For S (P3_221), we ask which biaxial strain in the (0001) plane gives a minimum direct gap of 1.97 eV, with a tolerance of 0.01 eV, and answer it with LDA runs in ABINIT 10.8.3. The geometries used here come from earlier relaxations with r2SCAN+D3(BJ). Runs can be performed at -0.75, 0, +0.75 and +1.5 %, but not at any intermediate setting.

We start at 0 %, which gives 1.92 eV.

This is too low, and one run does not show which way to go, so we try -0.75 %, which gives 1.88 eV.

The last two runs suggest, on a straight line, a setting of about +0.94 %. We use +0.75 % and get 1.97 eV.

The result falls within the tolerance, and no further runs are needed.